## Search for a specified minimum direct gap among crystals of four elements

Among 8 crystals of four elements, a crystal with a minimum direct gap of 1.0 eV within 0.1 eV is sought. The minimum direct gap is obtained for one candidate after another from LDA calculations in CP2K. The crystal structures used here had previously been relaxed with rVV10.

Each candidate is listed below together with its known mean atomic mass.

| candidate | structure | mean atomic mass (u) |
|---|---|---|
| ScGaBN3 | Amm2 | 27.92 |
| Ge4Sn4TeSe7 | Pm | 90.36 |
| AlGaBN3 | Amm2 | 24.92 |
| GeBi3SbTe7 | P3m1 | 142.88 |
| ScGe2SbTe5 | P3m1 | 105.55 |
| ScGe2SbS5 | P3m1 | 52.48 |
| GaB3P2N2 | Pmm2 | 24.01 |
| Ge6Sn2Te3Se5 | Pm | 90.68 |

Earlier results for crystals of four elements show that those with a higher mean atomic mass mostly have a smaller minimum direct gap. This guides the choice of the next candidate. Starting with GaB3P2N2, the calculation yields a minimum direct gap of 1.4 eV. The result lies above the target, so ScGaBN3 is taken next because of its higher mean atomic mass of 27.92 u. It gives 1.3 eV. With the result too high, a candidate with a higher mean atomic mass is selected, namely Ge4Sn4TeSe7 at 90.36 u. It yields 0.6 eV. The linear estimate based on the last two results corresponds to a mean atomic mass of approximately 54.68 u. The next candidate is therefore ScGe2SbS5, with 52.48 u, which gives 0.8 eV. Outcome: the target of 1.0 eV was not reached. Taken together with the guiding rule, the results so far place the wanted mean atomic mass between 27.92 u and 52.48 u. No candidate not yet tried has a value in that interval, and the search has accordingly been stopped. The closest value obtained was 0.8 eV, for ScGe2SbS5.